Search over biaxial strain in the (001) plane for a wanted volume per atom of EuB6 (Pm-3m)

At which biaxial strain in the (001) plane would the volume per atom of EuB6 (Pm-3m) come to 10.662 Å³, within 0.030 Å³? This was determined by PET-OMat-S calculations in UPET. Calculations could be carried out only at 0, +1, +2 and +3 %.

The first run, at +3 %, gave 10.880 Å³. The current value was too high, and stretching a crystal usually gives it more volume. Accordingly, +1 % was chosen as the next setting. Its run gave 10.480 Å³. From the last two runs, a linear estimate placed the target near +1.9 %. The nearest available setting, +2 %, gave 10.674 Å³. The tolerance was met at this point, and the search ended.